Crystals of space group P1: identification of a crystal with a specified formation energy

A crystal with a formation energy of -1.3370 eV/atom (tolerance 0.0700 eV/atom) is sought among 12 crystals of space group P1. Each candidate is calculated in turn, using r2SCAN in VASP 6.6.1.

From earlier calculations, the mean nearest-neighbour distance is available for every candidate. These values are tabulated below.

```
candidate       mean nearest-neighbour distance (Å)
Al2Ga4As5P                                    2.417
Al5Ga3N8                                      1.896
Hg2GeSnAsP3                                   2.433
TaNbP2                                        2.532
V4AlGaBi2O16                                  1.806
CuAg2HgAs2S6                                  2.331
Al3Ga2InSb6                                   2.674
Sc4AlGa2BN8                                   1.864
Zn12Te10SeS                                   2.544
Al5Ga3P4N4                                    2.032
Zn3CdSi2Ge2O12                                1.860
Zr3HfSe8                                      2.668
```

The selection was guided by earlier results for crystals of space group P1, according to which those with a larger mean nearest-neighbour distance mostly have a higher formation energy.

The first candidate is Al5Ga3P4N4. Its formation energy comes out as -0.7223 eV/atom.

Since the result is too high, V4AlGaBi2O16 follows, its mean nearest-neighbour distance being smaller at 1.806 Å. It gives -2.3118 eV/atom.

Linear estimate: mean nearest-neighbour distance about 1.945 Å. The closest remaining candidate is Al5Ga3N8, at 1.896 Å. Result: -1.3105 eV/atom.

This matches the target within the tolerance, and the search ends with this crystal.